A search among crystals that contain oxygen for a given density

This search looks among 14 crystals that contain oxygen for one with a density of 4.4 g/cm³, within 0.1 g/cm³. Candidates are calculated one by one with PET-MAD-S 1.6+D3(BJ) in UPET 0.3.1. The table below gives the mean atomic mass of each candidate, which is already known.

\begin{tabular}{lr}
\hline
candidate & mean atomic mass (u) \\
\hline
V2AlBiO8 (P-1) & 38.82 \\
LiTaO3 (P4/mbm) & 47.18 \\
Ba2SnPbO6 (Fm-3m) & 69.66 \\
Na8Ti3SnO12 (C2) & 26.59 \\
MgZnO2 (P3m1) & 30.42 \\
SiO2 (Ima2) & 20.03 \\
SrBi2O6 (P-31m) & 66.84 \\
Zn2CdO3 (Imm2) & 48.53 \\
SrZrO3 (R3m) & 45.37 \\
LaSO (Cmce) & 62.32 \\
NbAlO4 (C2/m) & 30.65 \\
KLiTa2O6 (R32) & 50.39 \\
Al2O3 (R-3c) & 20.39 \\
La2Sn2O7 (Fd-3m) & 57.02 \\
\hline
\end{tabular}

We choose candidates using a trend in earlier results for crystals that contain oxygen. In these, the density is mostly higher when the mean atomic mass is higher.

For SiO2, the first candidate, the calculated density is 1.9 g/cm³. Since the value is too low, we move to a higher mean atomic mass. The candidate is SrZrO3 (45.37 u), which gives 5.3 g/cm³. A straight line through the last two points suggests a mean atomic mass of about 38.66 u. The candidate left that comes nearest is V2AlBiO8, with 38.82 u. It gives 5.8 g/cm³. The result for V2AlBiO8 moved away from the target, against the rule of thumb. So the mean atomic mass is not all that counts. The search goes on. Since the value is too high, we move to a lower mean atomic mass. The candidate is Na8Ti3SnO12 (26.59 u), which gives 4.0 g/cm³. The last two results, on a straight line, put the target near 29.31 u in mean atomic mass. The nearest remaining candidate, MgZnO2 (30.42 u), gives 4.3 g/cm³. The value fits the target within the tolerance. The search ends after five runs.